# Adjusting the thickness of a film with (10-10) faces to set the mean nearest-neighbour distance of Co2Cu (P-3m1)

The task here is to find the thickness of a film with (10-10) faces at which the mean nearest-neighbour distance of Co2Cu (P-3m1) comes to 2.41 Å, within 0.01 Å. We answer it by calculation with MEAM in LAMMPS. Calculations are available only at the following settings: 4.3, 6.4, 8.5 and 10.7 Å.

The search starts at 8.5 Å, where the calculation gives 2.45 Å.
That lies above the target, but from one point we cannot yet tell the direction. A second run at 6.4 Å gives 2.44 Å.
This is closer, but not yet close enough. Going further in the same direction, to 4.3 Å, we obtain 2.40 Å.
That is within the tolerance, and the search stops here.